Finding the biaxial strain in the (110) plane that gives Cu2ZnSnS4 (I-42m) a chosen volume per atom

Here we search for the biaxial strain in the (110) plane that brings the volume per atom of Cu2ZnSnS4 (I-42m) to 19.80 Å³, to within 0.03 Å³. Each trial is a calculation with PBEsol in VASP 6.6.1. Only 0, +0.75, +1.5 and +2.25 % are available as settings for the runs, and any answer must be chosen from among them.

At 0 %, the starting point of the search, the result is 19.43 Å³. With a value that is too low, we can use what physics tells us to pick the next setting. In this case stretching a crystal usually gives it more volume, which points toward +0.75 %, and that setting gives 19.61 Å³. From a linear estimate based on the latest two runs, the target should be reached at about +1.54 %. We choose +1.5 % as the nearest setting and obtain 19.78 Å³. That result is close enough to the target, 19.80 Å³, and the search ends after three runs.